For GeO2 (rutile), the biaxial strain in the (001) plane is varied until the maximum zone-centre phonon frequency without LO shift comes to 886.8 cm⁻¹ within 4.0 cm⁻¹. Method: PBEsol, program: VASP 6.6.1. Calculations can be carried out at -3.6, -2.4, -1.2 and 0 % and at no other settings.

A first run at 0 % gives 817.4 cm⁻¹.

-1.2 % was chosen next, because the first run, made at one end of the range, had given a value that was too low and left settings on only one side. It gave 840.0 cm⁻¹.

The linear estimate is about -3.7 %. Nearest setting: -3.6 %. Result: 887.7 cm⁻¹.

This meets the target of 886.8 cm⁻¹ within the tolerance. No further runs were made.

A record of all runs, in chronological order, is given below.

```
strain (%)  max. phonon at Γ, no LO shift (cm⁻¹)
0                                          817.4
-1.2                                       840.0
-3.6                                       887.7
```